We search among 13 crystals of space group P4/mmm for one with a maximum zone-centre phonon frequency without LO shift of 249 cm⁻¹ within 20 cm⁻¹, computing one candidate at a time with r2SCAN in the unnamed code.

Before the search starts, we list the mean nearest-neighbour distance of each candidate from earlier calculations.

```
candidate,mean nearest-neighbour distance (Å)
NiCu2Ag,2.596
Ba2HfNbO6,2.231
InNi2Au,2.688
Al2CuRh,2.570
ScAlN2,2.153
NbRhIr2,2.747
InAg2Au,2.897
HfNbC2,2.274
ScAl2GaN4,2.036
HfSnO4,2.194
TiNbCN,2.182
TaNbRu2,2.708
TaCo2Ag,2.602
```

Among crystals of space group P4/mmm, a larger mean nearest-neighbour distance has mostly gone together with a lower maximum zone-centre phonon frequency without LO shift in earlier results, and the search makes use of this.

1. For ScAlN2, the first candidate, we obtain a maximum zone-centre phonon frequency without LO shift of 651 cm⁻¹.
2. The result lies above the target. We move to a larger mean nearest-neighbour distance and choose NiCu2Ag (2.596 Å), which yields 240 cm⁻¹.

This crystal matches the target of 249 cm⁻¹, and the search stops after two runs.